Finding the biaxial strain in the (001) plane that gives SiC3 (P-4m2) a target mean nearest-neighbour distance

Goal of this workflow: a mean nearest-neighbour distance of 1.714 Å (within 0.002 Å) for SiC3 (P-4m2), reached by adjusting the biaxial strain in the (001) plane. Each run is a GFN1-xTB calculation in tblite. The settings available for a run are -2, -1, 0, +1 and +2 %, and nothing in between.

To begin, we calculate at 0 %. The result is 1.696 Å.
The current result is too low. It is known that stretching a crystal usually moves its atoms apart, so the search continues with +1 %. This gives 1.705 Å.
Drawing a straight line through the last two points puts the target near +2.0 %. We run at +2 %, the closest setting we can use, and get 1.714 Å.
This is within the tolerance of the target, so the search stops here.

The runs described above are collected below in the order they were made.

```
strain (%),mean nearest-neighbour distance (Å)
0,1.696
1,1.705
2,1.714
```